Which share of W replaced by Mo brings the band gap of W2Se3S (single layer) to 1.505 eV? We accept anything within 0.040 eV. To find out, we run GFN1-xTB in tblite 0.8.0. Nothing between the listed points is computed. The available settings are 0, 25, 50, 75 and 100 %.

We start at 50 %. The result is 1.669 eV.
We are above the target. To learn which way to move, we run at 75 %. The result is 1.500 eV.
That result falls inside the tolerance. The search ends here, with two runs in total.